**Selection among crystals that contain nitrogen of a crystal with a prescribed band gap**

It is asked which of 10 crystals that contain nitrogen has a band gap of 0.5 eV, within 0.1 eV. The band gap is calculated with r2SCAN in VASP 6.6.1 for one candidate at a time. The crystal structures had been relaxed beforehand with PBEsol.

Values of the mean atomic mass, known beforehand for every candidate, are collected in the following table.

| candidate | structure | mean atomic mass (u) |
|---|---|---|
| Hf3Si3N8 | Pm | 52.27 |
| LaTiNO2 | Imma | 46.56 |
| Al4GaInN6 | Cm | 31.38 |
| In2PN | P3m1 | 68.66 |
| LaScInN3 | I4mm | 56.78 |
| AlIn2N3 | I-4m2 | 49.77 |
| ScAlGa3InN6 | Cm | 40.00 |
| Ti8CN3 | Cmmm | 36.41 |
| TaW2MoN4 | P3m1 | 87.58 |
| Zr6C5N | P-31m | 51.78 |

For crystals that contain nitrogen, a higher mean atomic mass has mostly been found to go with a smaller band gap in earlier results, and the choice of the next candidate is guided accordingly.

For the first candidate, AlIn2N3, the calculation gives 0.9 eV. The value is too high. The next candidate is therefore LaScInN3, whose mean atomic mass is higher, at 56.78 u, and for which 0.5 eV is obtained. Since this value lies within the tolerance, the crystal is identified as the one that was sought, two runs having been made in all.